**Matching a set value of shear modulus in a screen of crystals of space group Pm-3m**

It was to be determined which of 8 crystals of space group Pm-3m has a shear modulus of 20.5 GPa within 3.0 GPa. Candidates were calculated one after the other using MACE 0.3.16 at the MACE-MPA-0 level. The table below gives the mean nearest-neighbour distance of each candidate, as obtained in earlier calculations.

| candidate | mean nearest-neighbour distance (Å) |
|---|---|
| TaV3C4 | 2.127 |
| Ge4Se3S | 2.808 |
| Sn4Se3S | 3.004 |
| Yb4SO3 | 2.509 |
| Pb4Se3S | 3.091 |
| Mg3ZnO4 | 2.139 |
| La4AsN3 | 2.782 |
| Ca4Te3Se | 3.151 |

Among crystals of space group Pm-3m, a larger mean nearest-neighbour distance has mostly been found together with a lower shear modulus in earlier results. The choice of the next candidate is guided by this.

For Mg3ZnO4, calculated first, the result was 99.9 GPa.

A result above the target was obtained, so Ge4Se3S was selected, having a larger mean nearest-neighbour distance of 2.808 Å. The calculation gave 33.6 GPa.

A linear estimate from the last two results indicated a mean nearest-neighbour distance of about 2.940 Å. The nearest remaining candidate, Sn4Se3S (3.004 Å), yielded 20.1 GPa.

This crystal is therefore the one that was sought, and the search is ended.